To find the biaxial strain in the (0001) plane that brings the density of ZnCdSe2 (R3m) to 5.36 g/cm³ (tolerance 0.01 g/cm³), we ran a series of Stillinger-Weber calculations in LAMMPS 22 Jul 2025. Only the settings 0, +1, +2 and +3 % are accessible in the present set of runs.

Our initial setting of 0 % gives 5.56 g/cm³.

At this stage the result was too high. It is known that stretching a crystal usually lowers its density, so +2 % was chosen next, giving 5.42 g/cm³.

Linear estimation from the last two results places the target near +2.9 %, so we ran +3 %, which yields 5.36 g/cm³.

After three runs, the setting +3 % gives 5.36 g/cm³, which meets the target of 5.36 g/cm³.

For completeness, the table below gives every run described above in chronological order.

| strain (%) | density (g/cm³) |
|---|---|
| 0 | 5.56 |
| 2 | 5.42 |
| 3 | 5.36 |